**Solution: choosing the pressure that gives MgTe (P6_3/mmc) its wanted volume per atom**

Problem: at which pressure does the volume per atom of MgTe (P6_3/mmc) reach 27.9 Å³, within 0.2 Å³? Calculations with LDA in GPAW answer this. Runs can be done only at 0, 2, 4, 6 and 8 GPa.

At 0 GPa, the first run gives 30.2 Å³. Next step: 2 GPa, chosen because the value is too high and pressure lowers the volume per atom. This run gives 28.9 Å³. By a linear estimate from the last two runs, the target lies near 3.5 GPa. The closest setting available, 4 GPa, gives 27.9 Å³. That result is close enough to the target of 27.9 Å³, and the search stops after three runs.